**The Fermi velocity of HfAu2 (I4/mmm) as a function of pressure**

For HfAu2 (I4/mmm), we want the pressure at which its Fermi velocity equals 3.267 ×10⁵ m/s within 0.010 ×10⁵ m/s. Runs with r2SCAN in VASP settle this. The settings available for the runs were 0, 2, 4 and 8 GPa, and no others.

The search begins at 0 GPa, with a result of 3.372 ×10⁵ m/s. Our first run used the outermost setting there is, and the value it gave is too high. That leaves just one side to explore, so we move on to 2 GPa, which yields 3.332 ×10⁵ m/s. Drawing a straight line through the last two results, we expect the target at about 5.2 GPa. The nearest setting we can use is 4 GPa. It gives 3.297 ×10⁵ m/s. The step helped but fell short, so we push on to 8 GPa. The result is 3.245 ×10⁵ m/s. Neither 4 GPa nor 8 GPa brings the result within the tolerance, although the target of 3.267 ×10⁵ m/s lies between the two, and no setting sits between them. The best we can do is 8 GPa, which gives 3.245 ×10⁵ m/s. Drawing a straight line between the two results, the target would be reached at about 6.3 GPa.